### The volume per atom of YAs (rock salt) and the share of As replaced by P needed to hit the target

The question was what share of As replaced by P brings the volume per atom of YAs (rock salt) to 21.835 Å³, give or take 0.080 Å³. I searched for the answer with LDA in Quantum ESPRESSO. The settings available to me are 0, 25, 50, 75 and 100 %, and nothing in between.

Starting at 50 %, I got a value of 22.302 Å³. Since the value was too high and one run says nothing about the direction, I checked 0 % too and found 23.141 Å³. A straight line through the last two runs reaches the target at about 78 %. The nearest setting I could use was 75 %, and it gave 21.878 Å³. That falls within the tolerance, so I did not need further runs. It took three runs in all.